There are 13 crystals that contain lanthanum to choose from. We look for one with a bulk modulus of 111.4 GPa, within 3.0 GPa. The bulk modulus is calculated with PET-MAD-S 1.6 in UPET, one candidate at a time. For each candidate, the volume per atom is already known from previous calculations. The table collects them.

```json
[
  {"candidate": "La3AlC", "structure": "Pm-3m", "volume per atom (Å³)": 27.7},
  {"candidate": "LaPtSb", "structure": "P-6m2", "volume per atom (Å³)": 25.5},
  {"candidate": "LaAg3B2", "structure": "P6/mmm", "volume per atom (Å³)": 15.9},
  {"candidate": "La3GaIn2Pt3", "structure": "Amm2", "volume per atom (Å³)": 23.2},
  {"candidate": "La4H3N3", "structure": "P2/m", "volume per atom (Å³)": 17.2},
  {"candidate": "LaYSb2", "structure": "P4/mmm", "volume per atom (Å³)": 32.6},
  {"candidate": "LaBi", "structure": "NiAs type", "volume per atom (Å³)": 37.6},
  {"candidate": "BaLaMg4", "structure": "F-43m", "volume per atom (Å³)": 31.1},
  {"candidate": "LaHg", "structure": "CsCl type", "volume per atom (Å³)": 29.7},
  {"candidate": "La2In3Sn2Pb", "structure": "Pmmm", "volume per atom (Å³)": 27.2},
  {"candidate": "LaLuV2O8", "structure": "I-4m2", "volume per atom (Å³)": 13.9},
  {"candidate": "La4SbAs3", "structure": "Pm-3m", "volume per atom (Å³)": 30.7},
  {"candidate": "LaSn3", "structure": "Cu3Au type", "volume per atom (Å³)": 27.2}
]
```

We know something about crystals that contain lanthanum from earlier results. When their volume per atom rises, their bulk modulus mostly falls. So a candidate with a larger volume per atom likely has a lower bulk modulus.

We start with La2In3Sn2Pb. The result is 43.2 GPa.

We are below the target. Next is LaLuV2O8, with a smaller volume per atom of 13.9 Å³. Its result is 116.8 GPa.

A linear estimate from the last two results points to a volume per atom near 14.9 Å³. The closest remaining candidate is LaAg3B2 (15.9 Å³). The result is 111.4 GPa.

This crystal meets the tolerance. The search ends after three runs.